Calculations with PET-OMat-S+D3(BJ), performed in UPET, are used to locate the strain along [001] under uniaxial stress at which BaTiO3 (Amm2) has a density of 5.872 g/cm³, within 0.007 g/cm³. Calculations are available only at the following settings: -1.5, -0.75, 0, +0.75 and +1.5 %.

The search begins at +0.75 %, where the result is 5.859 g/cm³. It is well established that stretching a crystal usually lowers its density. As the current result was too low, the setting 0 % was the sensible next choice, and it returned 5.894 g/cm³. The target of 5.872 g/cm³ lies between the results for 0 % and +0.75 %, two settings that sit next to each other, and both fall outside the tolerance. The better of them is +0.75 %, with 5.859 g/cm³. Were a setting between them available, linear interpolation indicates it would lie near +0.47 %.